**Selecting from films that contain tin by surface energy**

The candidates are 8 films that contain tin. The goal is a surface energy of 0.794 J/m², within 0.030 J/m². Each candidate is calculated separately with MACE-MPA-0 in MACE.

Earlier calculations provide the starting data. The table lists the mean nearest-neighbour distance for each candidate.

| candidate | crystal structure | film | mean nearest-neighbour distance (Å) |
|---|---|---|---|
| SnPb4Te2Se3(11-20) | R3m | 8.9 Å | 2.92 |
| Ca2SnO4(100) | Pbam | 5.7 Å | 2.13 |
| Sn3Te2(010) | P2_1/m | 4.0 Å | 2.95 |
| Si2GeSnC2(11-20) | P3m1 | 7.1 Å | 1.99 |
| Sn5Sb(010) | Cm | 9.1 Å | 3.01 |
| GeSn(100) | C2/m | 10.8 Å | 2.71 |
| SnBi(001) | Cmce | 6.5 Å | 3.07 |
| CuPtSn2(11-20) | P-3m1 | 6.2 Å | 2.67 |

The choice of candidates is guided by earlier results for films that contain tin. In these, the surface energy is mostly lower when the mean nearest-neighbour distance is larger.

1. The first calculation is for Ca2SnO4(100). The surface energy is 1.518 J/m².
2. Since the value is too high, the next crystal needs a larger mean nearest-neighbour distance. GeSn(100) has a mean nearest-neighbour distance of 2.71 Å. Its calculated value is 0.449 J/m².
3. This result is too low. The next candidate therefore has a smaller mean nearest-neighbour distance. It is CuPtSn2(11-20), with a mean nearest-neighbour distance of 2.67 Å. Its result is 0.792 J/m².

The sought crystal has been found. No further candidates are checked.